Calculations with LDA in ABINIT 10.8.3 are made for one candidate after another, to find which of 11 crystals of two elements has a band gap of 2.5 eV within 0.2 eV. Before these calculations, the structures were relaxed with PBEsol, which is not the method used here.

Known values of the mean atomic mass for the candidates are as follows.

```
candidate           mean atomic mass (u)
TiO2 (P4_2/nmc)                       27
NiPt3 (Cu3Au type)                   161
HfAl (Cmcm)                          103
ZrO2 (I4_1/amd)                       41
RuSe2 (Pa-3)                          86
RbH (rock salt)                       43
HfC (rock salt)                       95
SiO2 (I4_1/amd)                       20
Rb2S (Pnma)                           68
HfNi (Cmcm)                          119
BaSe3 (P-42_1m)                       94
```

Within crystals of two elements, earlier data show that crystals with a higher mean atomic mass mostly have a smaller band gap. This is used to direct the search. The search begins with RuSe2. Its band gap is calculated as 0.1 eV. The value lies below the target. The next candidate has a lower mean atomic mass: ZrO2, at 41 u, which gives 3.9 eV. The last two results, joined by a straight line, point to a mean atomic mass near 58 u. The closest remaining candidate, Rb2S (68 u), gives 1.8 eV. From a straight line through the last two points, a mean atomic mass of about 59 u is expected to meet the target. RbH comes closest at 43 u and gives 2.5 eV. This crystal is the one sought, and the search ends here.